Target: volume per atom of NiCu4Ag2 (I4mm) equal to 12.93 Å³ within 0.05 Å³, varying pressure. Method vdW-DF-cx, code SIESTA 5.4.2. The setting can only take the values 0, 4, 8, 12 and 16 GPa.

At 4 GPa the result is 12.59 Å³. The last value is too low, and pressure lowers the volume per atom. The next setting is therefore 0 GPa, with a result of 12.91 Å³. The target was 12.93 Å³, and this result is within the tolerance, which ends the search.